Progress report: biaxial strain in the (0001) plane and the density of TiCoGe (P-62m)

I am looking for the biaxial strain in the (0001) plane at which the density of TiCoGe (P-62m) comes to 7.435 g/cm³ (within 0.007 g/cm³), using PBEsol in VASP. I have set up calculations at -0.8, 0, +0.8 and +1.6 % only. Settings between these values are not possible.

I started at 0 %, which gives 7.487 g/cm³.

The value so far was too high. Since stretching a crystal usually lowers its density, I moved to +0.8 %, on the side this points to, and obtained 7.438 g/cm³.

Since this is within the tolerance, no further runs were needed.